The aim was to identify which of 12 crystals that contain germanium had a longitudinal speed of sound of 6.0 km/s within 0.2 km/s. Candidates were calculated one after the other with PET-MAD-S 1.6 in UPET. The following table contains the mean atomic mass of all candidates, which was known in advance.

| candidate | structure | mean atomic mass (u) |
|---|---|---|
| Zr3GeO8 | Pmmm | 40 |
| ZnAu2GeTe2Se2 | P1 | 118 |
| WSiGe | Cmme | 95 |
| Si9GeSn2 | Fmm2 | 47 |
| BaAlGe | P-6m2 | 79 |
| BaGaGeF | P4/nmm | 75 |
| Ge3Sn5Pb2 | Cm | 123 |
| Si8Ge6Sn3Pb3 | Pm | 82 |
| Mg4SiGe3N8 | P1 | 28 |
| Pd3PtGe4 | Pm | 101 |
| Ge5Pb | P2_1 | 95 |
| Si2Ge9C5 | Pm | 48 |

Candidates were chosen according to earlier findings for crystals that contain germanium, in which a higher mean atomic mass mostly accompanied a lower longitudinal speed of sound.

The calculation for BaAlGe, the first candidate, yielded 4.6 km/s.

The value lay below the target, and the search moved to a lower mean atomic mass. The candidate Si2Ge9C5, with a mean atomic mass of 48 u, gave 5.0 km/s.

Since the value fell short of the target, the next candidate was chosen with a lower mean atomic mass. The calculation for Mg4SiGe3N8 (28 u) yielded 8.4 km/s.

The last two results, joined by a straight line, pointed to a mean atomic mass of about 42 u. Among those left, Zr3GeO8 was closest at 40 u, and it gave 7.9 km/s.

The value lay above the target, and the search moved to a higher mean atomic mass. The candidate Si9GeSn2, with a mean atomic mass of 47 u, gave 6.0 km/s.

This value fell within the tolerance, so the crystal was accepted and the search was concluded.